Matching a target mean nearest-neighbour distance within crystals of space group R3 that contain oxygen

We calculate the mean nearest-neighbour distance of 14 crystals of space group R3 that contain oxygen one by one with r2SCAN in VASP 6.6.1 until one reaches 2.1015 Å within 0.0100 Å.

Below, we list the mean atomic mass of each candidate, available before the search.

| candidate | mean atomic mass (u) |
|---|---|
| NaFeBi2O6 | 59.28 |
| Sc2SnPbO6 | 51.18 |
| Al2SnPbO6 | 47.59 |
| Mg2SiGeO6 | 24.53 |
| NaTi2BiO6 | 42.37 |
| La2LuInO6 | 66.36 |
| Ta2VMoO6 | 60.48 |
| Li4TaNb3O12 | 33.97 |
| ScAl2BiO6 | 40.39 |
| V2IrRuO6 | 49.12 |
| LaYScAlO6 | 39.57 |
| La2ScInO6 | 53.36 |
| BaCaScNbO6 | 41.13 |
| InCuGeSnO6 | 46.57 |

The search relies on earlier results for crystals of space group R3 that contain oxygen, in which a higher mean atomic mass mostly comes with a larger mean nearest-neighbour distance.

We start with La2LuInO6, which gives 2.2250 Å.

The result is too high, so we move to a crystal with a lower mean atomic mass: La2ScInO6, with 53.36 u. It gives 2.1592 Å.

A linear estimate from the last two results suggests a mean atomic mass of roughly 41.96 u. The closest remaining candidate is NaTi2BiO6, with 42.37 u, whose calculation yielded 1.9731 Å.

By linear estimate from the last two results, the target lies near a mean atomic mass of 49.95 u. The closest remaining candidate, V2IrRuO6 at 49.12 u, gives 1.9771 Å.

The last value lies below the target, so the next candidate needs a higher mean atomic mass. We choose Sc2SnPbO6 (51.18 u), which gives 2.1020 Å.

This crystal meets the criterion, and the search closes.